# Screening of crystals that contain magnesium for a target maximum zone-centre phonon frequency without LO shift

Among 15 crystals that contain magnesium, a crystal with a maximum zone-centre phonon frequency without LO shift of 449.88 cm⁻¹ within 20.00 cm⁻¹ is sought. The maximum zone-centre phonon frequency without LO shift is calculated for one candidate at a time, with LDA in VASP 6.6.1.

Values of mean nearest-neighbour distance from earlier calculations are available for all candidates. They are given below.

\begin{tabular}{lr}
\hline
candidate & mean nearest-neighbour distance (Å) \\
\hline
MgZnSn2O6 (R3) & 2.02 \\
KMgSb (P4/nmm) & 3.10 \\
Na2MgHg (P6\_3/mmc) & 2.96 \\
MgZnO2 (R-3m) & 2.09 \\
MgZnO2 (P3m1) & 1.95 \\
LiMgN (half-Heusler) & 2.13 \\
MgGeN2 (R3m) & 1.86 \\
MgZnO2 (P4/mmm) & 2.10 \\
Mg2AsI (P3m1) & 2.59 \\
MgZnSi2O6 (R3) & 1.80 \\
Mg3ZnO4 (P4/mmm) & 2.08 \\
Mg2HfPbO6 (Amm2) & 1.96 \\
MgZnTe2 (R3m) & 2.64 \\
MgWS4 (P2/c) & 2.31 \\
Mg2CdHg2Te5 (I-4m2) & 2.77 \\
\hline
\end{tabular}

A trend is known from earlier results for crystals that contain magnesium: a larger mean nearest-neighbour distance mostly goes with a lower maximum zone-centre phonon frequency without LO shift. It is applied here to guide the choice.

A value of 509.08 cm⁻¹ is calculated for the first candidate, LiMgN.

As the last value lies above the target, Mg2AsI, with a larger mean nearest-neighbour distance of 2.59 Å, follows. It yields 348.59 cm⁻¹.

A straight-line estimate through the last two results gives a mean nearest-neighbour distance of about 2.30 Å. The nearest remaining candidate, MgWS4 at 2.31 Å, yields 458.85 cm⁻¹.

This result is close enough to 449.88 cm⁻¹, and the crystal is taken as the one sought. In total, three runs were made.